This workflow searches for the strain along [001] under uniaxial stress that brings the uniaxial stress of BeBr2 (Ibam) to 0.71 GPa (tolerance 0.10 GPa). Each run is a PBE+D3(BJ) calculation in VASP. No intermediate settings are available, as runs are limited to -3, -1.5, +1.5 and +3 %.

The search begins with a run at -3 %. The result is -1.40 GPa. At this point the result is too low. It is known that more stretching needs more tensile stress, so the search moves to +1.5 %, obtaining 0.72 GPa. With 0.72 GPa at +1.5 %, the target of 0.71 GPa is met and the search stops after two runs.